Sought here is the pressure at which MgPbTeSe (P3m1) attains a minimum direct gap of 1.19 eV, within 0.02 eV, as calculated with PBEsol in VASP. Calculations can only be run at 0, 1.5, 3 and 4.5 GPa.

At 0 GPa, the first run gives 1.36 eV. Because the opening run already used the outermost setting and came out too high, the search could move in one direction only. The next run used 3 GPa, with the result 1.03 eV.

According to a straight line through the last two runs, about 1.5 GPa should meet the target. The run at 1.5 GPa, the closest setting, gives 1.18 eV. This lies within the tolerance, and the search ends here.